## Screening crystals of space group P4/mmm for a wanted mean nearest-neighbour distance

The question is which of 11 crystals of space group P4/mmm reaches a mean nearest-neighbour distance of 2.74 Å, to within 0.02 Å. Each candidate is calculated in turn using LDA in VASP. Each candidate's mean atomic mass is known in advance and is given in the following table.

\begin{tabular}{lr}
\hline
candidate & mean atomic mass (u) \\
\hline
RhIr & 148 \\
K2TaVS6 & 50 \\
CoNi3Sn8 & 99 \\
TiMo3 & 84 \\
Ti2TaAg3 & 100 \\
ZrHfN2 & 74 \\
LaCd2Ru2B & 96 \\
TiAlCo2 & 48 \\
Ca2TiRuO6 & 33 \\
Al5Sb4As & 70 \\
Ba2ZrHfO6 & 64 \\
\hline
\end{tabular}

Among crystals of space group P4/mmm, a higher mean atomic mass has mostly come with a larger mean nearest-neighbour distance in earlier results. The search used this to decide which candidate to try.

We start with Ca2TiRuO6, which gives a mean nearest-neighbour distance of 2.05 Å. The result is below the target, so we choose a crystal with a higher mean atomic mass, namely Ti2TaAg3 (100 u). It gives 2.75 Å. Ti2TaAg3 meets the target with 2.75 Å, after two runs.